The aim is to find the share of Al replaced by Ga at which the density of AlN (rock salt) reaches 7.08 g/cm³, within 0.20 g/cm³. Calculations with PBEsol in VASP 6.6.1 are used to answer this. The choice is limited to 0, 25, 50, 75 and 100 %, because runs were possible only at these settings.

We start at 75 %, which gives 6.63 g/cm³. This lies below the target. To find out which way to go, a second run is made at 100 %, and it gives 7.39 g/cm³. The search ended without a match. Between the adjacent settings 75 % and 100 % the result passes 7.08 g/cm³, but neither setting is within the tolerance. The best is 100 %, with 7.39 g/cm³, and a straight line between the two points reaches the target at about 90 %.